**Band gap of crystals that contain iodine: search for a target value**

Among 8 crystals that contain iodine, one with a band gap of 3.796 eV, to within 0.200 eV, is sought. Each candidate is calculated in turn with PBEsol in Quantum ESPRESSO 7.5. The crystal structures were relaxed beforehand with LDA. Known values of the mean atomic mass for all candidates are given below.

```
candidate      structure  mean atomic mass (u)
Sr2FeI6            Fm-3m                   110
Cs2Nb2I3Br3         Amm2                   107
FePb2I6            Fm-3m                   137
Cs2Ge2I3Br3           Cm                   103
Cs2Ge2I2Br3Cl         P1                    94
K2IBr               C2/m                    71
K4I2BrCl              Cm                    66
K2ICl               C2/m                    60
```

For crystals that contain iodine, earlier results link the mean atomic mass to the band gap: where the mean atomic mass is higher, the band gap is mostly smaller. The choice of candidates follows this.

Cs2Ge2I2Br3Cl comes first and gives a band gap of 0.153 eV. This is too low, so a crystal with a lower mean atomic mass is next: K2ICl, at 60 u. It gives 4.034 eV. A straight line through the last two points suggests a mean atomic mass of about 62 u, so K4I2BrCl, with 66 u, is next. It gives 4.017 eV. This is too high, so a crystal with a higher mean atomic mass is next: K2IBr, at 71 u. It gives 4.011 eV. Expected range for the mean atomic mass: 71 u to 94 u, from the results so far and the search rule. Target: 3.796 eV. No untried candidate falls inside this range. Nearest computed value: 4.011 eV, for K2IBr.